In this search, the setting that changes is the pressure, and the goal is a minimum direct gap of 2.18 eV for LuNbO4 (P-4m2), within 0.01 eV. All runs use WC in Quantum ESPRESSO 7.5. Only the following settings can be computed: 0, 5, 10 and 20 GPa.

The first run, at 0 GPa, gives 2.15 eV. The first run already used a setting at one end of the available range, and its result came out too low. That leaves only settings on one side to try, so the next run uses 10 GPa. It gives 2.20 eV. The last two points, joined by a straight line, suggest about 6.0 GPa. So the next run is at 5 GPa, the nearest setting, with a result of 2.18 eV. With this, the target of 2.18 eV is met within the tolerance, and no further runs are needed.